Calculations with PBEsol in Quantum ESPRESSO 7.5 determine the biaxial strain in the (0001) plane at which the bulk modulus of CaCN2 (R-3m) comes to 73.09 GPa, within 0.70 GPa. Settings other than -0.8, 0, +0.8 and +1.6 % are not available.

A first run at 0 % yields 74.93 GPa.

The value is too high. With only one run, the direction is unknown, so -0.8 % is tried next and gives 78.39 GPa.

By a straight line through the last two results, the target lies at about +0.43 %. Run at the nearest setting, +0.8 %: 71.60 GPa.

Between the neighbouring settings 0 % and +0.8 %, the results pass the target 73.09 GPa without either coming within the tolerance. Setting +0.8 % comes closest, with 71.60 GPa. By linear interpolation the target would be reached at about +0.44 %.